**Which of the crystals that contain vanadium meets a Debye temperature target**

One candidate at a time, the Debye temperature is calculated with MACE-MPA-0 in MACE until one of 9 crystals that contain vanadium gives 600 K within 10 K. Known volume per atom per candidate, taken from previous calculations:

```
candidate           volume per atom (Å³)
Ti5V3Cr16 (P-43m)                  13.21
Sr2VBiO6 (P4/mmm)                  14.53
V3AlC2 (P6_3/mmc)                  10.94
HfVO4 (P-42_1m)                    11.54
VWC2 (R3m)                         11.76
HfVC (P3m1)                        13.49
Zr3V2N5 (Immm)                     11.07
TiVO4 (P2_12_12_1)                 10.97
HfVWC2 (R3m)                       12.04
```

Earlier results for crystals that contain vanadium show that a larger volume per atom mostly goes with a lower Debye temperature. This guides the choice of the next candidate. First candidate: VWC2, with a Debye temperature of 275 K. Being below the target, this result points to a crystal with a smaller volume per atom. V3AlC2, whose volume per atom is 10.94 Å³, gives 753 K. A linear estimate through the last two points gives a volume per atom of about 11.20 Å³. Candidate Zr3V2N5 (11.07 Å³) is nearest and gives 602 K. The target was 600 K, and this crystal meets it. Search stopped after three runs.